Using rigid-ion Morse in LAMMPS 22 Jul 2025, we search for the strain along [100] under uniaxial stress that gives GeO2 (rutile) a uniaxial stress of 3.24 GPa, within 0.70 GPa. Only the settings -2, -1, +1 and +2 % were available for the calculations.

Our first run is at +2 %, and it comes out at 6.51 GPa. The value so far is too high. Since more stretching needs more tensile stress, the next setting should lie on the side that corrects this, so we try +1 %, which gives 3.30 GPa. Since the result now agrees with the target within the tolerance, no further runs are needed.